The task is to find the pressure at which HfSnO4 (I4_1/a) has a lattice parameter a of 5.052 Å, give or take 0.005 Å. We use r2SCAN in VASP 6.6.1 and try one setting after another. Only 0, 4, 8 and 12 GPa are available as settings for the runs, and any answer must be chosen from among them.

At 0 GPa, the starting point of the search, the result is 5.063 Å.

Because the current value is too high, we need to push it the other way. Here a basic physical fact helps: pressure usually shortens the lattice parameters. Following it, we choose 4 GPa and obtain 5.037 Å. No setting hits the target 5.052 Å within the tolerance. It lies between the results for 0 GPa and 4 GPa, two neighbouring settings, and 0 GPa is the nearer of them, with 5.063 Å. A straight line between those two results would meet the target at about 1.7 GPa.